Calculations with LDA in CP2K are used to identify which of 9 crystals of space group Cm has a band gap of 0.9 eV, within 0.1 eV. The candidates are treated one at a time. The crystal structures used here had previously been relaxed with PBEsol.

The known mean atomic masses of the candidates are listed in the table below.

```
candidate	mean atomic mass (u)
AlGaIn3As5	81.58
Si3Ge3Sn2	67.45
Al2Ga3InN6	38.50
Al5In2Sb4AsP2	70.60
AlGa5As3P3	57.77
Si9Ge	32.54
AlIn3O6	46.74
Al2GaN3	27.62
AlIn2Sb2P	88.52
```

The choice is guided by earlier results for crystals of space group Cm, in which those with a higher mean atomic mass mostly have a smaller band gap.

Starting with Si3Ge3Sn2, the calculation gives a band gap of 0.0 eV. This is too low, so a crystal with a lower mean atomic mass is taken next: AlIn3O6, whose mean atomic mass is 46.74 u. It gives 1.4 eV. A straight line through the last two results puts the target at a mean atomic mass of about 54.14 u. AlGa5As3P3 comes nearest among those left, at 57.77 u. It gives 0.9 eV. This crystal is the one looked for, and no further candidates need to be examined.